Mean nearest-neighbour distance of BeSe (zinc blende) as a function of pressure

Target: mean nearest-neighbour distance of BeSe (zinc blende) equal to 2.18 Å ± 0.01 Å, varying the pressure. Method: PBEsol, run in Quantum ESPRESSO. Runs can be performed at 0, 4, 8 and 12 GPa, and at no other setting.

The first run, at 0 GPa, gives 2.22 Å. It is known that pressure usually brings the atoms closer together. With the present value too high, the next run uses 4 GPa and gives 2.19 Å. With this result the target of 2.18 Å is reached within the tolerance, and the search stops.